## Searching crystals that contain lead for a target band gap

This section identifies which of 12 crystals that contain lead has a band gap of 0.6 eV, within 0.1 eV. We calculated candidates one by one with HSEsol in VASP 6.6.1. Structural relaxation had been done with PBE+D3(BJ) before these calculations. Below, the candidates are listed with their known mean atomic mass.

```
candidate           mean atomic mass (u)
Sn3PbO4 (Amm2)                      78.4
SnPbBr6 (R3)                       100.7
SiPbCS (R3m)                        69.8
ZrGePb2O6 (I4mm)                    67.4
SiPbP2 (P3m1)                       74.3
SiPbSb2 (R3m)                      119.7
ZrGePb2O6 (Amm2)                    67.4
ZrGePb2O6 (Pmm2)                    67.4
ZrPbN2 (P3m1)                       81.6
TiPb2Se2S4 (P-3m1)                  83.2
HgPbTeSe (P6_3mc)                  153.6
SiPbS4 (P-4m2)                      60.6
```

Earlier results for crystals that contain lead show that those with a higher mean atomic mass mostly have a smaller band gap. We used this to guide the choice.

The first calculation, for SiPbS4, gives 1.5 eV.

To lower the result, we chose Sn3PbO4, whose mean atomic mass is higher (78.4 u). This gives 0.6 eV.

This crystal meets the target of 0.6 eV, and the search ends.